**Biaxial strain in the (10-10) plane required for a target mean nearest-neighbour distance in SrTiO3 (R-3)**

Calculations with PBEsol in GPAW are used to find the biaxial strain in the (10-10) plane at which SrTiO3 (R-3) has a mean nearest-neighbour distance of 2.0055 Å, within 0.0006 Å. Only the settings -1.5, 0, +1.5 and +3 % are available for runs.

At 0 %, a value of 2.0030 Å is obtained in the first run.

Because stretching a crystal usually moves its atoms apart, and the value so far is too low, the search was moved to +3 %. A value of 2.0073 Å was found.

A straight-line estimate through the last two points gives about +1.7 %. The nearest available setting is +1.5 %, and it yields 2.0054 Å.

The target of 2.0055 Å is thereby met within the tolerance. No further runs are needed.